This memo reports a search for the strain along [001] under uniaxial stress at which Ti2V2Si3Ge (Pmm2) has a uniaxial stress of 2.688 GPa, to within 0.400 GPa. All runs use PBE in CP2K. Only the following settings can be checked: -3, -1.5, +1.5 and +3 %.

The first run, at -3 %, gives -5.072 GPa.

The value so far is too low. Since more stretching needs more tensile stress, the next run moves to +1.5 %, which gives 2.414 GPa.

That is within tolerance of the target, so the search stops here.